For Si6GeSn (P-42m), the pressure is adjusted until the lattice parameter c comes to 5.7001 Å, within 0.0020 Å. The lattice parameter c is calculated with GFN1-xTB in tblite. Runs are available only at 0, 0.5, 1, 1.5 and 2 GPa.

Run one is at 2 GPa and gives 5.6837 Å. So far the result is too low. Because pressure usually shortens the lattice parameters, the search moved to 1.5 GPa. That run gave 5.6941 Å. A straight line through the last two results meets the target near 1.21 GPa. The run at 1 GPa gives 5.7040 Å. The search ends without a match. The target of 5.7001 Å falls between the results for 1 GPa and 1.5 GPa. These are adjacent settings. Neither is within the tolerance. 1 GPa comes closest, at 5.7040 Å. Interpolating linearly gives about 1.20 GPa.